# Finding the strain along [100] under uniaxial stress at which SnSiO4 (P2_1/c) reaches a given density

To find the strain along [100] under uniaxial stress that gives SnSiO4 (P2_1/c) a density of 5.870 g/cm³ within 0.004 g/cm³, I ran TPSS calculations in VASP. The setup allows runs at -1, 0, +1 and +2 % and at no other settings.

The first run, at +1 %, gives 5.843 g/cm³.

The value so far is too low. Since stretching a crystal usually lowers its density, the next run was 0 %, which gave 5.870 g/cm³.

That is within the tolerance of the target, so the search ends here.